# Finding the pressure that gives CaMgSO (R3m) a target volume per atom

Using PBEsol in VASP, the pressure was adjusted from run to run to bring the volume per atom of CaMgSO (R3m) to 15.073 Å³, within 0.060 Å³. The available settings are limited to 0, 2.5, 5 and 7.5 GPa.

Starting at 0 GPa, the value obtained is 15.473 Å³.
It is known that pressure lowers the volume per atom. As the value at this point was too high, 5 GPa was chosen next and returned 14.695 Å³.
Drawing a straight line through the last two results puts the target near 2.6 GPa. At 2.5 GPa, the nearest setting available, the value is 15.058 Å³.
This meets the target within the tolerance, and the search finished after three runs.